## Searching crystals of three elements for a target band gap

Which of 15 crystals of three elements had a band gap of 1.37 eV, within 0.20 eV? To find out, we calculated the band gap of one candidate at a time, using rSCAN in VASP. The structures used here came from an earlier relaxation with PBE.

The mean atomic mass of each candidate was known beforehand and is listed below.

| candidate | structure | mean atomic mass (u) |
|---|---|---|
| SnPbO3 | cubic perovskite | 74.78 |
| KInTe2 | I4/mcm | 102.28 |
| AgBS2 | I-42d | 45.70 |
| LaTiO3 | P3m1 | 46.95 |
| CoCuAu | P3m1 | 106.48 |
| In2AsP | R3m | 83.88 |
| Si2Ge2Sn | R3m | 64.03 |
| HfTiO4 | I-4m2 | 48.39 |
| NaScO2 | I4_1/amd | 24.99 |
| Zr3HfO8 | P-42m | 48.35 |
| Sn2Te6C | C222 | 112.78 |
| MgZn5Se6 | Cm | 68.75 |
| GaInSb2 | R3m | 107.02 |
| Cd2TeSe | P-4m2 | 107.85 |
| SiSn3C4 | Amm2 | 54.03 |

Our choice was guided by earlier results for crystals of three elements. In those, a higher mean atomic mass had mostly come with a smaller band gap. Our first calculation was for AgBS2, which gave 2.38 eV. We were above the target. Following the rule of thumb, we tried Si2Ge2Sn, whose mean atomic mass of 64.03 u is higher. The result was 0.00 eV. A straight line through the last two results put the target at a mean atomic mass of about 53.48 u. Of the candidates left, SiSn3C4 came nearest (54.03 u), and it gave 1.18 eV. Since this matched the target of 1.37 eV closely enough, we had found the crystal we wanted.